### Which pressure sets the lattice parameter a of Al4C3 (R-3m) to a given value

The aim is the pressure at which Al4C3 (R-3m) has a lattice parameter a of 3.28 Å (tolerance 0.01 Å). Runs were done with PBEsol in VASP. There are no runs outside 0, 5, 10, 15 and 20 GPa, so intermediate settings cannot be checked.

Starting at 0 GPa gives 3.34 Å. The last value is too high, and pressure usually shortens the lattice parameters. The next setting is therefore 5 GPa, with a result of 3.31 Å. A straight line through the last two runs hits the target at about 10.0 GPa. The nearest available setting is 10 GPa, which gives 3.28 Å. That is within the tolerance of the target, so the search stops here after three runs.